Tuning the band gap of Bi3SbTe6 (single layer) through the biaxial strain in its plane

To find the biaxial strain in its plane at which Bi3SbTe6 (single layer) attains a band gap of 0.533 eV, within 0.010 eV, we performed a series of PBEsol calculations with VASP 6.6.1. Since runs are possible only at 0, +0.8, +1.6 and +3.2 %, the answer is restricted to these values.

An initial calculation at 0 % yields 0.823 eV. With the first run at the edge of the range giving too high a value, the search could continue in one direction only, and the run at +1.6 % then gave 0.672 eV. From a linear estimate through the previous two runs, the target should lie at about +3.07 %. The closest setting that can be used is +3.2 %, and it gives 0.529 eV. The result is thus within the tolerance, and the search concluded after three runs in total.